Adjusting biaxial strain in the (001) plane to set the Fermi velocity of CrWN2 (Pmm2)

Calculations with PBEsol in Quantum ESPRESSO 7.5 were used to find the biaxial strain in the (001) plane at which the Fermi velocity of CrWN2 (Pmm2) came to 3.509 ×10⁵ m/s, to within 0.008 ×10⁵ m/s. Runs were available for -1.6, -0.8, 0, +0.8 and +1.6 %, and only for these.

At -0.8 %, the starting point, the result was 3.494 ×10⁵ m/s. A second run was made at +0.8 %, because the value was too low and one run did not show the direction. This run gave 3.416 ×10⁵ m/s.

The direction of the last step was wrong. A run at -1.6 %, on the other side, gave 3.533 ×10⁵ m/s. The closest result was 3.494 ×10⁵ m/s, obtained with -0.8 %. No setting fell within the tolerance: the neighbouring settings -1.6 % and -0.8 % gave results on either side of 3.509 ×10⁵ m/s, and a straight line between them reached it at about -1.11 %.